**Finding the biaxial strain in the (001) plane that gives W3MoS8 (Imm2) the wanted in-plane stress**

This memo tracks a search on W3MoS8 (Imm2). The biaxial strain in the (001) plane is varied until the in-plane stress is 1.5 GPa within 0.3 GPa. All runs use MACE-MPA-0+D3(BJ) in MACE 0.3.16. Results can be obtained only for -1.6, -0.8, +0.8 and +1.6 %.

At -1.6 %, the first calculation gives -3.0 GPa.
It is known that more stretching needs more tensile stress. The value is too low, so +0.8 % is the next setting. It gives 1.3 GPa.
That meets the target of 1.5 GPa within the tolerance. No further runs are needed.